This section determines the share of Co replaced by Pt that brings the density of states near the Fermi level of Co5Ru2Si2Ge2 (P3m1) to 0.869 states/eV per atom within 0.030 states/eV per atom. The calculations use PBEsol in VASP. We can run the calculation only at 0, 20, 60, 80 and 100 %.

A first calculation at 0 % returns 1.022 states/eV per atom. An extreme setting starts the search, and its result exceeds the target. This leaves candidates on one side only. Among them, 60 % comes next and gives 0.785 states/eV per atom. Drawing a straight line through the last two results, we expect the target at about 39 %. The nearest setting we can use is 20 %, which yields 0.945 states/eV per atom. Both 20 % and 60 %, two adjacent settings, miss the tolerance, although their results enclose the target 0.869 states/eV per atom. The best available choice is 20 %, with 0.945 states/eV per atom. Linear interpolation between the two results gives about 39 % as the point where the target lies.

For reference, the next table gathers all of these runs in the sequence in which they were performed.

<table>
<tr><th>share replaced (%)</th><th>DOS within 0.4 eV of the Fermi level (states/eV per atom)</th></tr>
<tr><td>0</td><td>1.022</td></tr>
<tr><td>60</td><td>0.785</td></tr>
<tr><td>20</td><td>0.945</td></tr>
</table>